Locating the pressure at which La2O3 (P-3m1) attains a given lattice parameter a

The pressure at which the lattice parameter a of La2O3 (P-3m1) attains 3.862 Å, within 0.002 Å, was located by means of PBEsol calculations in VASP. Runs are available at 0, 2.5, 5, 7.5 and 10 GPa and at no other settings.

The search started at 0 GPa, where the value obtained was 3.905 Å.
It is known that pressure usually shortens the lattice parameters. With the current value too high, the search moved to 5 GPa, where the result was 3.879 Å.
From a linear estimate through the last two runs, the target should be reached at roughly 8.3 GPa. At 7.5 GPa, the closest accessible setting, the value was 3.869 Å.
A linear estimate based on the last two runs places the target near 9.3 GPa. We therefore calculated at 10 GPa, the closest available setting, and obtained 3.861 Å.
With this value inside the tolerance, the search was concluded.